### A wanted surface energy sought among films with (10-10) faces

Among 14 films with (10-10) faces, one with a surface energy of 0.60 J/m², within 0.09 J/m², is sought. The surface energy is calculated for one candidate after another with PET-OMat-S in UPET.

The candidates are listed below together with their mean nearest-neighbour distance, taken from earlier calculations.

| candidate | crystal structure | film | mean nearest-neighbour distance (Å) |
|---|---|---|---|
| NiCuSb2(10-10) | P-3m1 | 14.0 Å | 2.553 |
| Cs3NbAl2C3(10-10) | P-62m | 5.4 Å | 2.404 |
| Ta2GaC(10-10) | P6_3/mmc | 8.0 Å | 2.288 |
| PdPt2Sn6(10-10) | P-3m1 | 7.9 Å | 2.749 |
| GaSb(10-10) | wurtzite | 14.9 Å | 2.669 |
| ZrTaC2(10-10) | R-3m | 5.6 Å | 2.083 |
| Hf3CN2(10-10) | P-3m1 | 8.4 Å | 2.141 |
| Hf3As2S3(10-10) | P-62m | 6.2 Å | 2.445 |
| CdSe(10-10) | wurtzite | 15.2 Å | 2.647 |
| VAlC2(10-10) | P6_3mc | 5.7 Å | 1.963 |
| BaZnO2(10-10) | P3_121 | 11.9 Å | 2.101 |
| Ga5InN6(10-10) | P31m | 9.7 Å | 1.935 |
| NbCu(10-10) | NiAs type | 13.8 Å | 2.421 |
| Zr3C2N(10-10) | P6_322 | 14.6 Å | 2.258 |

Earlier results for films with (10-10) faces show that a larger mean nearest-neighbour distance mostly goes with a lower surface energy. This is used to guide the choice.

For Zr3C2N(10-10), taken first, the surface energy is found to be 2.29 J/m².

The result exceeds the target, and a candidate with a larger mean nearest-neighbour distance is therefore chosen, namely PdPt2Sn6(10-10) (2.749 Å). It yields 0.60 J/m².

This crystal is therefore the one sought, and the search is ended.